In this section, 10 crystals of space group I4/mmm that contain antimony were searched for one with a density of 5.979 g/cm³ to within 0.100 g/cm³. The runs were made one after another with PBE in VASP. Before the search, the mean atomic mass of every candidate was available. These values are listed in the table that follows.

| candidate | mean atomic mass (u) |
|---|---|
| SbI2 | 125 |
| CsSi4Sb2 | 70 |
| Sc2BeSb2 | 68 |
| Sb2Se5 | 91 |
| In3Sb | 117 |
| SbSe2 | 93 |
| SbTe2O3 | 71 |
| AlIn2Sb2As | 96 |
| SnSb3 | 121 |
| Ga3Sb | 83 |

Among crystals of space group I4/mmm that contain antimony, a higher mean atomic mass had mostly gone with a higher density in earlier results. The choice of candidates followed this trend.

The first crystal calculated was In3Sb. Its density came out at 6.879 g/cm³. Too high a value led to SbSe2, whose mean atomic mass of 93 u was lower. The calculation gave 6.577 g/cm³. The result exceeded the target, and a candidate with a lower mean atomic mass was chosen, Ga3Sb at 83 u. This gave 5.992 g/cm³. This met the target: Ga3Sb gave 5.992 g/cm³, and no further candidates were needed.